# Setting the volume per atom of CeIn5Rh (P4/mmm) by adjusting the biaxial strain in the (001) plane

This search targets a volume per atom of 23.33 Å³ (within 0.05 Å³) for CeIn5Rh (P4/mmm) by varying the biaxial strain in the (001) plane. All runs use MACE-MPA-0 in MACE 0.3.16. For this question I was limited to -3.6, -2.4, -1.2 and 0 %.

I begin at 0 %, where I find 23.96 Å³.

At this point my result was too high. It is known that stretching a crystal usually gives it more volume, so the next setting I chose was -2.4 %, and it yielded 23.33 Å³.

The result agrees with 23.33 Å³ within the tolerance, which concluded the search. In total I made two runs.